# A worked example: screening crystals that contain gallium by minimum direct gap

The task is to pick, from 9 crystals that contain gallium, a crystal whose minimum direct gap is 0.31 eV, give or take 0.04 eV. Each candidate is calculated in turn with LDA, using Elk. Before these calculations, the crystal structures had been relaxed with PBE. Before we start, it helps to look at the known mean atomic mass of each candidate, listed below.

| candidate | mean atomic mass (u) |
|---|---|
| GaP (R-3m) | 50.3 |
| LuAlGaN3 (Imm2) | 52.3 |
| GaAlAs2 (P-4m2) | 61.6 |
| GaAlP2 (P3m1) | 39.7 |
| GaInP2 (P3m1) | 61.6 |
| YGaN2 (P-4m2) | 46.7 |
| GaP (wurtzite) | 50.3 |
| ScAlGaN3 (P3m1) | 30.6 |
| GaAlP2 (P-4m2) | 39.7 |

Let us use what is already known about crystals that contain gallium. For these crystals, earlier results show that a higher mean atomic mass mostly comes with a smaller minimum direct gap, and this helps us decide which candidate to try.

We start with YGaN2, whose minimum direct gap comes out as 1.60 eV. To bring the value down, a crystal with a higher mean atomic mass is needed. GaInP2, with a mean atomic mass of 61.6 u, gives 0.30 eV. Because this result is within the tolerance, this crystal is the one we were looking for.